The share of Zn replaced by In at which BaZn2O3 (Immm) reaches a chosen lattice parameter a

Using r2SCAN+D3(BJ) in the unnamed plane-wave code, we calculate the lattice parameter a of BaZn2O3 (Immm) at several values of the share of Zn replaced by In until it reaches 3.5282 Å, within 0.0003 Å. Here the available settings are 0, 5.56, 10 and 25 %, and results exist for no others.

We begin at 5.56 % and obtain 3.5231 Å. That lies below the target. To learn which way to move, we add a run at 0 %, which gives 3.5159 Å. Drawing a straight line through the last two results, we expect the target near 9.5 %. We therefore run at 10 %, the closest available setting, and obtain 3.5276 Å. Since the last step helped without reaching the target, we continue in the same direction to 25 %. The result is 3.5284 Å. That is close enough to the target, and the search is complete after four runs. By interpolation between the runs, the exact target of 3.5282 Å corresponds to about 21.25 %.